**Pressure as a means of setting the mean nearest-neighbour distance of Er2BiO2 (I4/mmm)**

Using VASP 6.6.1 and PBEsol, a series of runs was performed on Er2BiO2 (I4/mmm) to locate the pressure at which its mean nearest-neighbour distance equals 2.377 Å within 0.004 Å. Runs can be carried out at 0, 4, 8 and 12 GPa and at no other settings.

A first calculation at 8 GPa gives a value of 2.401 Å. So far the value is too high. It is known that pressure usually brings the atoms closer together. The search therefore continues with 12 GPa, and the result is 2.378 Å. This agrees with the target of 2.377 Å within the tolerance, and the search ends after two runs.